## Picking out one of the crystals of space group P-42m by its minimum direct gap

The question is which of 13 crystals of space group P-42m reaches a minimum direct gap of 2.3 eV, give or take 0.1 eV. Each candidate gets its own PBE calculation in GPAW. For each candidate, the volume per atom is already known from earlier calculations, as shown in the table.

| candidate | volume per atom (Å³) |
|---|---|
| Si6GeSn | 22.57 |
| Zr3HfS8 | 20.64 |
| YAl2GaN4 | 12.80 |
| Zr2HfTiSe8 | 23.56 |
| MgZn2SnO4 | 13.96 |
| Zn6BeCdS8 | 20.00 |
| NaLi2HfCuSe4 | 26.73 |
| Zr2HfTiO8 | 11.01 |
| CaMgZn2O4 | 13.51 |
| Zr3HfSe8 | 24.06 |
| Li2VCuS4 | 24.37 |
| Al4SbAsP2 | 23.66 |
| ScAl2GaN4 | 12.01 |

For crystals of space group P-42m, a larger volume per atom has mostly gone with a smaller minimum direct gap in earlier results, so that's a useful guide here.

1. First up is Al4SbAsP2: 0.6 eV.
2. This is too low. A crystal with a smaller volume per atom is next. This is MgZn2SnO4, with a volume per atom of 13.96 Å³. It gives 1.0 eV.
3. Since the result is below the target, we pick Zr2HfTiO8 with its smaller volume per atom of 11.01 Å³. That gives 3.4 eV.
4. A straight line through the last two results puts the target at a volume per atom of about 12.36 Å³. The closest remaining candidate is ScAl2GaN4, at 12.01 Å³, and it gives 3.2 eV.
5. Too high. Next is CaMgZn2O4, whose volume per atom is larger at 13.51 Å³, and it gives 2.0 eV.
6. Fitting a straight line through the last two results, we'd want a volume per atom of roughly 13.13 Å³. YAl2GaN4 comes closest among the rest at 12.80 Å³. It gives 2.3 eV.

That matches the target of 2.3 eV within the tolerance, so this crystal is the one we wanted.